# Finding the pressure that gives MgZnO2 (C2/m) a chosen lattice parameter c

At what pressure does the lattice parameter c of MgZnO2 (C2/m) come to 5.16 Å, give or take 0.01 Å? This search answers the question with PBEsol calculations run in VASP. Runs are available at 0, 2.5, 5, 7.5 and 10 GPa and at no other settings.

A first calculation at 0 GPa returns 5.19 Å. The value obtained so far is too high. Since pressure usually shortens the lattice parameters, the next run uses 2.5 GPa, which gives 5.16 Å. The result is close enough to the target of 5.16 Å, and no further runs are needed.